I searched for the pressure that gave Al4NiRhMo2 (R-3m) a density of 7.21 g/cm³ within 0.02 g/cm³, calculating each setting with MACE-MPA-0 in MACE 0.3.16. Only the settings 0, 4, 8 and 12 GPa were available for runs, so I could not check anything in between.

I started at 0 GPa, which gave 6.92 g/cm³.

With the result too low, I used the fact that pressure raises the density to pick the side of the next step. 4 GPa gave 7.07 g/cm³.

A straight line through the last two runs reached the target at about 7.7 GPa. The nearest available setting was 8 GPa, which gave 7.21 g/cm³.

The result was within the tolerance, which ended the search after three runs.

All runs mentioned so far are collected below in the order they were carried out.

```json
[
  {"pressure (GPa)": 0, "density (g/cm³)": 6.92},
  {"pressure (GPa)": 4, "density (g/cm³)": 7.07},
  {"pressure (GPa)": 8, "density (g/cm³)": 7.21}
]
```